### Screening crystals that contain tellurium for a target minimum direct gap

The goal was to identify which of 13 crystals that contain tellurium has a minimum direct gap of 0.8 eV to within 0.1 eV. For this purpose, the minimum direct gap was calculated with PBEsol in CP2K, one candidate after another. The crystal structures used in these calculations had been relaxed beforehand with r2SCAN. Each candidate's mean atomic mass was known beforehand and is given in the table below.

| candidate | structure | mean atomic mass (u) |
|---|---|---|
| LiPTeO6 | Imma | 29.06 |
| BaTeO3 | P2_1/m | 62.59 |
| LiBiTeO6 | Imma | 48.83 |
| MgZnCd2Te4 | Amm2 | 103.11 |
| GePb4Te5 | R-3m | 153.94 |
| Zn2CdTe3 | Cmc2_1 | 104.33 |
| WTeO6 | Cmmm | 50.93 |
| MgZn4Te5 | I-4m2 | 92.38 |
| ZnCd6Te6Se | Cm | 113.17 |
| Li2ZrTeO6 | R3 | 32.87 |
| Zn3Te2S | Cmc2_1 | 80.57 |
| Mg3Cd3Te5Se | P3m1 | 93.93 |
| LiTaTeO6 | Imma | 45.72 |

Earlier results for crystals that contain tellurium show that those with a higher mean atomic mass mostly have a smaller minimum direct gap, and this trend guided the choice among the candidates. The initial calculation, for LiTaTeO6, gives 3.0 eV. The value exceeds the target, and we therefore selected ZnCd6Te6Se, whose mean atomic mass of 113.17 u is higher. Its calculation gives 0.5 eV. A straight line through the last two results puts the target at a mean atomic mass of about 105.08 u. Of the candidates left, Zn2CdTe3 comes nearest, with 104.33 u. It gives 0.8 eV. With agreement within the tolerance, this crystal is the one sought, found after three runs.